Which strain along [0001] under uniaxial stress gives Si7GeC8 (P3m1) a band gap of 2.23 eV, allowing 0.01 eV? The answer comes from calculations with r2SCAN+rVV10, run in VASP. Runs can only be done at -1, 0, +1 and +2 %. Nothing in between is available.

The first run, at 0 %, gives 2.29 eV. The value is above the target. To find the direction, a second run is made at +1 %, giving 2.23 eV. This meets the tolerance, which ends the search after two runs.